## A search for a target volume per atom of PtSi4 (Ccce) by adjusting the pressure

At which pressure does the volume per atom of PtSi4 (Ccce) come to 15.12 Å³, within 0.04 Å³? This is answered with calculations using PET-OMAD-S in UPET 0.3.1. At settings other than 0, 2.5, 5 and 7.5 GPa, no runs could be done.

The search begins at 5 GPa, and the result there is 14.65 Å³. Up to this point the value was too low. It is known that pressure lowers the volume per atom, so the search moved to 0 GPa and obtained 15.14 Å³. The result lies close enough to 15.12 Å³ to count as a match, and the search stopped here. An interpolation between the runs gives about 0.20 GPa as the setting for exactly 15.12 Å³.